# Searching crystals of space group P3m1 that contain sulfur for a target minimum optical phonon frequency

We look for a crystal with a minimum optical phonon frequency of 24.6 cm⁻¹, give or take 1.0 cm⁻¹, among 12 crystals of space group P3m1 that contain sulfur. The minimum optical phonon frequency is computed for one candidate after another, with PBEsol in CP2K. For each candidate, the volume per atom from earlier calculations is as follows.

```
candidate  volume per atom (Å³)
GaCuSO                   15.010
Hg4TeSe2S                30.048
Hg4Se3S                  28.596
Zn4TeSeS2                22.438
Pb4TeSeS2                36.244
Cd2SeS                   26.838
CdHgSeS                  27.279
Ni2SeS                   16.817
Cd3TeSeS                 29.625
Zn2SeS                   21.046
Cd2TeS                   29.788
Hg2SeS                   27.663
```

For crystals of space group P3m1 that contain sulfur, earlier calculations suggest that the volume per atom and the minimum optical phonon frequency tend to move in opposite directions: a larger volume per atom mostly means a lower minimum optical phonon frequency. That guides which candidate to try. To start, we calculate Zn2SeS and get 58.8 cm⁻¹. Being too high, this points towards a larger volume per atom. The candidate Pb4TeSeS2, with a volume per atom of 36.244 Å³, gives 24.9 cm⁻¹. That meets the target: Pb4TeSeS2 gives 24.9 cm⁻¹, close enough to 24.6 cm⁻¹. This took two runs.